Identifying one of the crystals of four elements with a specified elastic constant C13

Target for this search: an elastic constant C13 of 27.19 GPa, within 6.00 GPa, among 14 crystals of four elements. The candidates are calculated one by one with r2SCAN in the unnamed code.

From previous calculations, the following values of the mean nearest-neighbour distance are known for the candidates.

```
candidate    structure  mean nearest-neighbour distance (Å)
Ti2Pt2SiGe       P-4m2                                 2.55
Cd5HgSe3S3        P3m1                                 2.59
Sc2Ga4FeGe2     I4/mmm                                 2.56
GaInAg2Te4         I-4                                 2.70
Al3CoNiRu         P4mm                                 2.50
HfAl2W3C2         P3m1                                 2.30
HfNbV2N4         P-6m2                                 2.12
Zr2TaC2N         P-3m1                                 2.28
AlGa2Sb2As        P3m1                                 2.56
HfTi2CN2        I4/mmm                                 2.12
AlNi2AgTe4       I-42m                                 2.53
RbGe2AsBr2       P-6m2                                 3.00
Ti2InNi2P          R3m                                 2.36
Hf2NbCN2         P-3m1                                 2.26
```

Previous results for crystals of four elements point to an opposing tendency, namely that a larger mean nearest-neighbour distance mostly accompanies a lower elastic constant C13. This informs the choice. For Zr2TaC2N, the first candidate, the calculation gave 168.93 GPa. The value lies above the target. The next calculation was for RbGe2AsBr2, which has a larger mean nearest-neighbour distance (3.00 Å), and the result was 25.10 GPa. The result matches the target of 27.19 GPa, so this is the crystal that was looked for. The search took two runs.